We ask which of 12 bismuth-doped crystals has a substitution energy of 6.8 eV, within 0.3 eV. The substitution energy is calculated with PET-MAD-S 1.6 in UPET 0.3.1, one candidate at a time.

Each candidate's change in volume per atom is known from earlier calculations. These values are shown below.

\begin{tabular}{lrrr}
\hline
candidate & crystal structure & defect & change in volume (\%) \\
\hline
Cu2SiS3 & Cc & Bi-doped, cell of 36 atoms & 3.63 \\
LaNiAuSn2 & Cmme & Bi-doped, cell of 30 atoms & 0.84 \\
SiGe4Sn3 & Cm & Bi-doped, cell of 32 atoms & 1.15 \\
TaNb2CN2 & P3m1 & Bi-doped, cell of 24 atoms & 3.52 \\
MgHf2IN3 & P4/mmm & Bi-doped, cell of 28 atoms & 2.62 \\
Si5Ge & C2/m & Bi-doped, cell of 36 atoms & 1.76 \\
SiGe2Pb & R3m & Bi-doped, cell of 28 atoms & 0.52 \\
Mg4P2Se & P4/mmm & Bi-doped, cell of 28 atoms & 1.36 \\
TiTaNb2N4 & P3m1 & Bi-doped, cell of 32 atoms & 3.35 \\
TaNbCN & R-3m & Bi-doped, cell of 32 atoms & 2.45 \\
CdTe & C2 & Bi-doped, −1.5\% biaxial strain in the (10-10) plane, cell of 24 atoms & 0.63 \\
SiGe & P3m1 & Bi-doped, cell of 32 atoms & 2.29 \\
\hline
\end{tabular}

The choice of candidates is guided by earlier results for bismuth-doped crystals, in which a larger change in volume per atom usually came with a higher substitution energy.

A first calculation on Bi-doped SiGe2Pb yields 0.2 eV.

That falls short of the target, which points to a larger change in volume per atom. The next candidate is Bi-doped TiTaNb2N4 (3.35 %), and it yields 7.2 eV.

As the value is too high, the next candidate should have a smaller change in volume per atom. For Bi-doped MgHf2IN3, with 2.62 %, the calculation gives 6.9 eV.

Since this result falls within the tolerance, this is the crystal that was sought, found after three runs.